For CsBr (CsCl type), the aim is a change in volume per atom of -15.2 %, within 0.5 %, by adjusting the pressure. Each run is calculated with r2SCAN in VASP. Calculations are available only at 1, 2, 3 and 4 GPa.

The initial run at 2 GPa yields -9.5 %.

The value is too high, but one run cannot show the direction. A second run at 4 GPa gives -15.4 %.

This lies within the tolerance, and the search ends after two runs.

By interpolation between the runs, the setting for exactly -15.2 % is about 3.93 GPa.